This section describes a search: at which strain along the line at right angles to a shortest lattice vector under uniaxial stress does the mean nearest-neighbour distance of NbWS4 (single layer) come to 2.4082 Å, within 0.0004 Å? The calculations were done with GFN1-xTB, using tblite. For this question the available settings are -2, -1, 0, +1 and +2 %. Intermediate values cannot be run.

We start at 0 % and obtain 2.4036 Å.

The result so far is too low, and stretching a crystal usually moves its atoms apart. On that basis the search continues with +2 %, which returns 2.4080 Å.

Since this is within the tolerance, we stop here.